Calculations with PBE0@PBE, run in GPAW, are used to find the thickness of a film with (010) faces at which Zn2BeSeS2 (Imm2) has an ionisation energy of 6.900 eV to within 0.002 eV. The crystal structures had been relaxed beforehand with r2SCAN. The available settings are limited to 5.6, 11.1, 16.7 and 22.2 Å.

The first run, at 22.2 Å, gives 6.917 eV.

Too high at the first, end-of-range setting. That leaves settings on one side only. The next, 11.1 Å, gives 6.899 eV. The search ends at 11.1 Å: 6.899 eV, within tolerance, after two runs.